This search varies the thickness of a film with (11-20) faces for ZrHfCN (P3m1). The target is a density of states near the Fermi level of 0.537 states/eV per atom, give or take 0.007 states/eV per atom. The calculations use PBEsol in Quantum ESPRESSO. Calculations can be done for 4.8, 6.4, 8 and 9.6 Å and for no other setting.

At 8 Å, the first run yields 0.504 states/eV per atom. The value is too low. With one point the direction is unclear. At 9.6 Å, the second run gives 0.451 states/eV per atom.

The value moved away from the target. So we turn around and run at 6.4 Å. The result is 0.535 states/eV per atom. This is within the tolerance of the target, 0.537 states/eV per atom. The search ends here, after three runs.